This search looks for the pressure at which the minimum direct gap of Cd4SiSnO8 (P2/m) comes to 0.77 eV, within 0.01 eV. Each run uses optB88-vdW in SIESTA. Only the values 0, 1.5, 3, 4.5 and 6 GPa can be sampled in the calculations.

The first run, at 0 GPa, gives 0.57 eV.
Run one used the outermost setting, and the value came out too low. The remaining settings are all on one side. The search moved to 3 GPa. This run gave 0.68 eV.
From a straight line through the last two points, the target lies at about 5.5 GPa. The run at 6 GPa gives 0.77 eV.
This result lies close enough to the target of 0.77 eV. The search stops after three runs.